## On the pressure required for a given band gap of Sc3BN4 (Pm)

I searched for the pressure that gives Sc3BN4 (Pm) a band gap of 1.018 eV, accepting a deviation of 0.005 eV. All runs used r2SCAN with VASP. The crystal structures had been relaxed with PBEsol before these calculations. It should be said that the calculations are restricted to 0, 3, 6 and 9 GPa.

At 0 GPa, the calculation gives 0.963 eV. An extreme setting was used first, and the value it produced is too low. The remaining options are all on one side, so the next run is at 3 GPa, with the result 1.021 eV. This agrees with 1.018 eV within the tolerance, so no further runs are needed. An interpolation between the runs places 1.018 eV itself near 2.84 GPa.